Which of 9 point defects in crystals that contain sodium has a maximum gap near the Fermi level of 0.4 eV, to within 0.1 eV? Each candidate is calculated in turn with PBEsol in the unnamed plane-wave code.

Earlier calculations give the following distance to the site's neighbours for the candidates:

```
candidate   crystal structure                      defect  mean distance to neighbours (Å)
Na2In3AgS6               C2/m  Sb-doped, cell of 36 atoms                            2.886
Na4TiP2O9                Cmme  Cd-doped, cell of 32 atoms                            2.308
Na2Be2O3               P2_1/c  Ag-doped, cell of 28 atoms                            2.324
NaMgBO3                  C2/c  Pb-doped, cell of 36 atoms                            2.635
Na2HfZnO4                C2/m                      25% La                            2.347
NaLiTaNbO6                 R3  Pb-doped, cell of 40 atoms                            2.557
Na3SbSe4                I-43m  As-doped, cell of 32 atoms                            2.544
Na3InP2O8                C2/m  Ge-doped, cell of 56 atoms                            1.753
NaCu7O4                  C2/m   N-doped, cell of 24 atoms                            1.802
```

Among point defects in crystals that contain sodium, a larger distance to the site's neighbours has mostly gone with a smaller maximum gap near the Fermi level in earlier results. The search uses this to pick the next candidate.

Cd-doped Na4TiP2O9 is tried first and gives 3.5 eV. Since this lies above the target, the next candidate is Sb-doped Na2In3AgS6, with a larger distance to the site's neighbours of 2.886 Å. It gives 0.4 eV. This crystal is therefore the one that was looked for, and no further candidates need checking.